The question was which pressure brings the lattice parameter a of Al2Ga6TeSe7 (P3m1) to 3.72 Å, give or take 0.01 Å. I answered it with PET-OMat-S+D3(BJ) runs in UPET. The calculations can only be done at 0, 2, 4 and 8 GPa, so those are the values to pick from.

The starting point was 0 GPa, which gave 3.81 Å. The value is too high. From physics, pressure usually shortens the lattice parameters. So the next run uses 2 GPa. The result is 3.76 Å.

A linear estimate from the last two runs puts the target near 3.6 GPa. I used 4 GPa, the closest setting available. The result was 3.72 Å. This lies within the tolerance of the target. The search took three runs.